For CsAgO (I4/mmm), the task is to find the biaxial strain in the (001) plane at which the strain normal to the plane comes to 0.5 %, give or take 0.1 %. The runs were done with PET-MAD-S 1.6 in UPET. Since the calculations can only be done at -2, -1, +1 and +2 %, the question really comes down to which of these settings gets closest.

The first run, at +1 %, gives -0.6 %. The current result is too low, and a crystal that is stretched in a plane usually gets thinner across it. Putting those two together, the next setting to try was -2 %. It gave 1.2 %.

If the value changed linearly, the target would be reached near -0.8 %. So the next run is at -1 %, the nearest setting available, giving 0.6 %. This result is within the tolerance, which ends the search.